## Adjusting pressure to reach a set volume per atom for MgF2 (Pa-3)

Calculations with PBEsol in VASP are used to find the pressure at which the volume per atom of MgF2 (Pa-3) equals 9.01 Å³ to within 0.10 Å³. Calculations are restricted to the settings 0, 5, 10 and 20 GPa.

A first run at 10 GPa gives a value of 9.31 Å³.
Status: the value is too high. It is known that pressure lowers the volume per atom. Setting 20 GPa lies on the side this indicates, and its result is 8.79 Å³.
The target of 9.01 Å³ lies between the results for 10 GPa and 20 GPa, which are neighbouring settings, but neither result falls within tolerance. The closest is 20 GPa, at 8.79 Å³. Linear interpolation between the two reaches the target at about 15.8 GPa. The search ends without a matching setting.